The question is at which pressure the density of NbMo (Cmmm) reaches 9.9 g/cm³, within 0.1 g/cm³. It is answered by calculations with PBEsol in SIESTA 5.4.2. At settings other than 0, 4, 8 and 16 GPa, no runs could be done.

A first run is made at 0 GPa. It gives 9.6 g/cm³.

The current result is too low, and pressure raises the density. This fixes the side on which the next setting is chosen. At 8 GPa the calculation gives 9.9 g/cm³.

This result is close enough to the target of 9.9 g/cm³, so the search stops here, after two runs in total.